The question is which of 12 films that contain titanium has a density of states near the Fermi level of 0.432 states/eV per atom, within 0.020 states/eV per atom. The density of states near the Fermi level is calculated with LDA in GPAW 26.7.0, one candidate at a time.

The following table gives the mean nearest-neighbour distance of the candidates. These values come from earlier calculations.

```
candidate	crystal structure	film	mean nearest-neighbour distance (Å)
YTi2Ga4(101)	I4/mmm	8.3 Å	2.608
TiTaAl4(010)	Amm2	5.8 Å	2.712
TiRu(110)	CsCl type	8.6 Å	2.553
TiSiGe(010)	C2/c	8.3 Å	2.518
ZrTiSi3Ge(100)	C2	4.3 Å	2.480
Ti2W7(001)	–	14 Å, Ti at the surface	2.685
TiO(10-10)	P-62m	15.6 Å	1.987
HfTiSi3Ge(100)	C2	6.4 Å	2.539
TiMo(110)	C2/m	3.9 Å	2.397
TiCu(110)	P4/mmm	7.4 Å	2.557
TiNbGa2(110)	Pmmm	6.8 Å	2.706
Ti2Si2GeC(010)	–	8 Å, C at the surface	2.333
```

The choice of candidates relies on earlier results for films that contain titanium. There, the density of states near the Fermi level mostly rises with the mean nearest-neighbour distance. Those with a larger mean nearest-neighbour distance mostly have a higher density of states near the Fermi level.

1. Run 1: TiSiGe(010). Result: 0.549 states/eV per atom.
2. Too high. The next pick is TiMo(110), whose mean nearest-neighbour distance is smaller, at 2.397 Å. It gives 0.899 states/eV per atom.
3. TiMo(110) did not bring the result closer. The mean nearest-neighbour distance is only a rough guide. Since the value is too high, TiO(10-10) follows. Its mean nearest-neighbour distance of 1.987 Å is smaller. The calculation gives 0.431 states/eV per atom.

This crystal matches the target of 0.432 states/eV per atom. The search is complete after three runs.